**Crystals of two elements: search for a given minimum direct gap**

The question was which of 13 crystals of two elements has a minimum direct gap of 3.86 eV, within 0.20 eV. We calculated the minimum direct gap for one candidate at a time with PBEsol in CP2K.

Each candidate's mean atomic mass was available before the search:

```
candidate         mean atomic mass (u)
GaN (rock salt)                  41.87
SnO2 (Fd-3m)                     50.24
GeO2 (P4_12_12)                  34.88
Al2S3 (R-3c)                     30.03
Sc2O3 (P-3m1)                    27.58
SiO2 (Fd-3m)                     20.03
SrSe (rock salt)                 83.30
SiO2 (P3_221)                    20.03
Lu2O3 (Ia-3)                     79.59
InF3 (R-3c)                      42.95
CrSi2 (P6_222)                   36.06
Sc2O3 (R-3c)                     27.58
BaSe (rock salt)                108.15
```

Among crystals of two elements, a higher mean atomic mass had mostly gone with a smaller minimum direct gap in earlier results, and we chose candidates accordingly.

For GaN, the first candidate, the result was 2.54 eV. This was too low, so a crystal with a lower mean atomic mass came next: SiO2 (Fd-3m), whose mean atomic mass is 20.03 u. It gave 6.57 eV. Joining the last two results by a straight line gave a mean atomic mass of about 34.72 u. We took GeO2, the nearest remaining candidate at 34.88 u, and got 3.04 eV. The last two results, on a straight line, pointed to a mean atomic mass of about 31.43 u. Among those left, Al2S3 (30.03 u) was nearest. Its result was 2.70 eV. Al2S3 did not follow the rule of thumb: its result lay further from the target. The mean atomic mass was not all that mattered, so we kept going. Since the result was too low, we chose Sc2O3 (P-3m1), with a lower mean atomic mass (27.58 u). Its result was 3.89 eV. So this was the crystal in question, found after five runs.